### Which biaxial strain in the (0001) plane gives Al (hcp) the wanted volume per atom

To find the biaxial strain in the (0001) plane at which the volume per atom of Al (hcp) is 16.496 Å³, within 0.020 Å³, I ran a series of calculations with PBEsol in GPAW 26.7.0. The settings open to us are -1, -0.5, 0, +0.5 and +1 %, and no other values can be run.

At 0 %, the first calculation came out at 16.353 Å³. The value so far was too low, and since stretching a crystal usually gives it more volume, the next setting had to lie on the side that corrects this. I chose +1 %, which gave 16.542 Å³. With the target somewhere between the results at 0 % and +1 %, I chose +0.5 %, between the two, and obtained 16.466 Å³. The search ended without a match. The target of 16.496 Å³ lies between the results for the neighbouring settings +0.5 % and +1 %, but neither comes within the tolerance. +0.5 % is the closer one, giving 16.466 Å³. Interpolating linearly between the two, the target would be reached at about +0.70 %.